We sought which of 16 crystals that contain indium has a minimum direct gap of 2.3 eV, within 0.1 eV, calculating the minimum direct gap one candidate at a time with HSE06@PBE in GPAW. The crystal structures used in these calculations had previously been relaxed at the PBEsol level.

The table below gives the known mean atomic mass for all candidates.

```
candidate,structure,mean atomic mass (u)
InAlSb2,Pmn2_1,96
Al3In3SbAs3P2,P31m,69
InAlN2,I-42d,42
NaInSe2,I4/mcm,74
In2Se3,P6_1,93
MgIn2O4,Imma,45
In2AsP,R3m,84
YAlIn2N4,P3m1,50
YInO3,P3m1,50
ZnIn2O4,spinel,51
Ga5InAs6,Cm,76
Ga3InCd2O8,R-3m,48
In2SbCl,Pmn2_1,97
InTl2Cl3,Cmmm,105
In2CdS4,spinel,67
Zn2AlInO5,P6_3/mmc,39
```

Among crystals that contain indium, a higher mean atomic mass has mostly gone with a smaller minimum direct gap in earlier results, and the choice of candidates is guided by this.

A first calculation for InAlN2 gives 2.5 eV. As the result is too high, Ga3InCd2O8 was taken next because of its higher mean atomic mass, 48 u, and it gives 3.0 eV. The value for Ga3InCd2O8 departs further from the target, against the expected trend, so the mean atomic mass is evidently not the only factor. Being too high, this led us to a candidate with a higher mean atomic mass, namely Al3In3SbAs3P2 (69 u), for which the calculation gives 1.5 eV. A linear estimate from the last two results places the target near a mean atomic mass of 58 u. The closest remaining candidate is ZnIn2O4, with 51 u. It gives 2.9 eV. With the result above the target, we turned to In2CdS4, whose mean atomic mass of 67 u is higher, and found 2.4 eV. With 2.4 eV, In2CdS4 meets the target of 2.3 eV, after five runs.